To find the biaxial strain in the (001) plane that brings the volume per atom of Ga5In2N7 (I-4m2) to 12.54 Å³ (within 0.02 Å³), I ran a series of PBEsol calculations in VASP. My runs are limited to -1.6, -0.8, 0, +0.8 and +1.6 %, with nothing in between.

My first run was at +1.6 %, which gives 12.61 Å³.

The current value is too high. I went to 0 % because stretching a crystal usually gives it more volume, and that run returned 12.45 Å³.

A straight line through the last two runs reaches the target at about +0.90 %. The nearest setting I can use is +0.8 %, which gives 12.53 Å³.

That is within the tolerance, so I stopped there.